Finding the biaxial strain in the (001) plane that gives ZnBe2F6 (C222) a chosen effective hole mass

Suppose we want the effective hole mass of ZnBe2F6 (C222) to be 3.908 mₑ, within 0.020 mₑ. At which biaxial strain in the (001) plane does this happen? We find out through calculations with r2SCAN, run in VASP. Only 0, +0.8, +1.6 and +2.4 % are available as settings for the runs, and any answer must be chosen from among them.

At 0 %, the starting point of the search, the result is 3.817 mₑ. Since the first run sat at the edge of the available settings and its value was too low, all remaining candidates lie on one side. Of these, +1.6 % comes next, and it gives 4.047 mₑ. A linear estimate from the last two runs points to roughly +0.63 %. The nearest setting we can use is +0.8 %, which gives 3.897 mₑ. This is close enough to 3.908 mₑ to count as a match, so no further runs are needed. In total we made three runs.